**Tuning the in-plane stress of Pt3Se5S (R3) by biaxial strain in the (0001) plane**

We run VASP 6.6.1 with PBE+D3(BJ) at several values of the biaxial strain in the (0001) plane until the in-plane stress of Pt3Se5S (R3) lies within 0.6 GPa of -3.1 GPa. Runs are possible only at -3, -1.5, +1.5 and +3 %, and the search therefore stays within this set.

We begin with a run at +3 %. It gives 5.6 GPa.

So far the value is too high. We know that more stretching needs more tensile stress. The next run therefore uses +1.5 % and returns 2.9 GPa.

A straight line through the two latest runs points to about -1.8 %. The closest available setting, -1.5 %, returns -3.0 GPa.

This is close enough to the target of -3.1 GPa, and the protocol ends after three runs.